Which pressure gives CsPbI3 (cubic perovskite) the density we want?

Calculations with PBE, run in VASP, are used here to find the pressure that brings the density of CsPbI3 (cubic perovskite) to 4.85 g/cm³ within 0.04 g/cm³. Runs are possible at 0, 1, 2, 3 and 4 GPa, and at no other settings.

A first calculation is made at 0 GPa. It returns 4.55 g/cm³. It is well established that pressure raises the density. Given that the current value is too low, 2 GPa is the natural next choice, and it yields 5.06 g/cm³. Drawing a straight line through the last two results points to roughly 1.2 GPa. The closest setting on offer, 1 GPa, yields 4.83 g/cm³. That is within the tolerance, so the search ends after three runs.